At which pressure does the change in volume per atom of Li2CuBi (Heusler) equal -16.451 %, within 0.600 %? The question is answered by WC calculations in GPAW 26.7.0. Results may be obtained at 4, 8, 12 and 16 GPa, but not at intermediate or other settings.

Starting at 8 GPa, the calculation gives -12.448 %. This value is too high, and a single run does not show which way to go. A second run is therefore made at 16 GPa, giving -19.727 %. The straight line through the two most recent points crosses the target at about 12.4 GPa. A run at 12 GPa, the nearest available setting, gives -16.467 %. This result lies within the tolerance, and the search ended.